**Step by step: reaching a chosen band gap in GaN (wurtzite) by changing the thickness of a film with (11-20) faces**

Using WC in SIESTA, we calculate the band gap of GaN (wurtzite) at several settings of the thickness of a film with (11-20) faces, looking for the one that gives 1.787 eV within 0.030 eV. The geometry of each crystal comes from an earlier relaxation with PBEsol, a separate method. Runs are available at 4.8, 8, 11.1 and 14.3 Å and at no other settings.

Starting at 4.8 Å, the calculation returns 1.363 eV.

The value from the first run, made at the end of the range, is too low. The remaining settings all lie on one side, so 8 Å comes next. It yields 1.791 eV.

This is within the tolerance of the target, so the search ends here after two runs.